Among 11 crystals that contain lanthanum, we looked for one with a bulk modulus of 36.6 GPa, within 5.0 GPa. The bulk modulus was calculated with r2SCAN in the unnamed code, candidate by candidate.

Earlier calculations gave the formation energy of each candidate. The table lists them.

| candidate | formation energy (eV/atom) |
|---|---|
| LaSb (rock salt) | -1.54 |
| LaAl3Hg (I4mm) | -0.45 |
| LaSi2Ge2 (P-3m1) | -0.24 |
| LaMg7 (P4/mmm) | -0.04 |
| LaScPb (I4/mmm) | -0.66 |
| KLaTi2O6 (Fm-3m) | -3.30 |
| LaH2 (fluorite) | -0.74 |
| KLaZr2O6 (P4/mmm) | -3.48 |
| La2ScAlO6 (R-3) | -3.71 |
| BaLaZr2O6 (Fm-3m) | -3.46 |
| La4Zr3HfO14 (R-3m) | -3.82 |

For crystals that contain lanthanum, earlier data linked formation energy and bulk modulus. A higher formation energy mostly came with a lower bulk modulus. That guided which candidate we tried.

1. The first candidate was LaH2. Its bulk modulus came out as 64.1 GPa.
2. This was too high. We picked LaMg7, with a higher formation energy of -0.04 eV/atom. The result was 37.8 GPa.

This was the crystal we were looking for. The search stopped.